Which of 12 crystals that contain cadmium has an elastic constant C12 of 45 GPa, within 1 GPa? The elastic constant C12 is calculated with PET-OMat-S in UPET 0.3.1, one candidate at a time. For each candidate, the table lists the mean nearest-neighbour distance obtained in earlier calculations.

| candidate | mean nearest-neighbour distance (Å) |
|---|---|
| Be4CdTe5 (I-4m2) | 2.50 |
| InCd3 (Cu3Au type) | 3.25 |
| CdPbSe2 (P6_3mc) | 2.75 |
| CdSnN2 (P-4m2) | 2.15 |
| MgCdS2 (P3m1) | 2.50 |
| CdCu2PbTe4 (I-42m) | 2.68 |
| Mg4CdS5 (P3m1) | 2.48 |
| Cd2Ge (antifluorite) | 2.87 |
| CdSnO2 (P4/mmm) | 2.46 |
| CdGeTeS (R3m) | 2.72 |
| MgCd (CsCl type) | 3.04 |
| MgCd4Se5 (R3m) | 2.66 |

For crystals that contain cadmium, earlier results suggest that a larger mean nearest-neighbour distance usually comes with a lower elastic constant C12, so the choice follows that trend. The calculation for MgCd, the first candidate, gives an elastic constant C12 of 43 GPa. A candidate with a smaller mean nearest-neighbour distance should bring the value up. The next one is Cd2Ge, whose mean nearest-neighbour distance is 2.87 Å, and it gives 43 GPa. The value is too low. Moving to a smaller mean nearest-neighbour distance, we calculate CdPbSe2, whose mean nearest-neighbour distance is 2.75 Å, and obtain 29 GPa. With CdPbSe2, the value went in the wrong direction. The mean nearest-neighbour distance evidently does not decide the result on its own, and the search goes on. Since the value falls short of the target, we turn to a crystal with a smaller mean nearest-neighbour distance, Mg4CdS5 (2.48 Å). Its result is 45 GPa. This crystal is the one sought, and the search ends.